Calculations with r2SCAN in VASP show at which share of Sc replaced by Y the volume per atom of ScB2 (P6/mmm) comes to 11.61 Å³, within 0.10 Å³. The available settings are 0, 25, 50, 75 and 100 %. No others can be used.

The first run, at 0 %, gives 10.10 Å³.

The search started from an extreme setting. That run gave a value that was too low. All remaining settings therefore lie on one side. The next choice was 50 %, which gave 11.16 Å³.

The last two runs define a straight line. It meets the target near 71 %. The nearest setting we can use is 75 %, which gives 11.66 Å³.

This is close enough to the target of 11.61 Å³. The search stops here.